**Search over biaxial strain in the (0001) plane for a target effective hole mass of CaCO3 (R-3c)**

The biaxial strain in the (0001) plane is sought at which the effective hole mass of CaCO3 (R-3c) comes to 2.422 mₑ, to within 0.006 mₑ. Runs use PBEsol with VASP. The entries for this crystal cover -0.8, 0, +0.8 and +1.6 % and no other settings.

Starting at 0 %, the run gives 2.457 mₑ.
This is too high, and one run does not show which way to go, so a second run is made at −0.8 %. It gives 2.419 mₑ.
With this run the target of 2.422 mₑ is reached within the tolerance, after two runs in all.